The task is to find, among 10 point defects in crystals that contain selenium, one whose change in volume per atom is -0.43 % within 0.06 %. Candidates are calculated one by one with PBE+D3(BJ), using GPAW 26.7.0. The table that follows lists the distance to the site's neighbours of each candidate, taken from earlier calculations.

| candidate | crystal structure | defect | mean distance to neighbours (Å) |
|---|---|---|---|
| GaInSe2 | P-3m1 | 25% Pb, −1.2% biaxial strain in the (0001) plane | 2.8774 |
| W2Se3S | P3m1 | 8.33% Br | 2.6292 |
| Nb4Se5S3 | P3m1 | Cl-doped, cell of 36 atoms | 2.5356 |
| Se | P3_221 | 5.56% P | 2.3223 |
| WTeSe | P3m1 | V-doped, cell of 36 atoms | 2.5066 |
| Sn2SeS3 | P3m1 | Ti-doped, +1% biaxial strain in the (0001) plane, cell of 24 atoms | 2.5107 |
| W2Mo2SeS7 | P3m1 | P-doped, cell of 48 atoms | 2.4186 |
| ScNbSe2S2 | P3m1 | Bi-doped, cell of 24 atoms | 2.6930 |
| WMoSe2S2 | Pm | 25% Cl | 2.5272 |
| WMoSeS3 | P3m1 | Nb-doped, cell of 36 atoms | 2.4935 |

In the search that follows, one guide is the trend seen earlier for point defects in crystals that contain selenium: where the distance to the site's neighbours is larger, the change in volume per atom is mostly larger as well. The first candidate is Bi-doped ScNbSe2S2, whose change in volume per atom comes out at 3.71 %. The result lies above the target. The next candidate therefore has a smaller distance to the site's neighbours, namely Se with 5.56% P at 2.3223 Å, and gives -3.07 %. Fitting a straight line to the last two results gives about 2.4666 Å as the distance to the site's neighbours for the target. With 2.4935 Å, Nb-doped WMoSeS3 is the nearest candidate left, and it comes out at 0.38 %. A linear estimate from the two latest results places the target near a distance to the site's neighbours of 2.4533 Å. Among the remaining candidates, P-doped W2Mo2SeS7 (2.4186 Å) is closest, and its result is -0.46 %. This crystal is the one sought, and the search ends after four runs.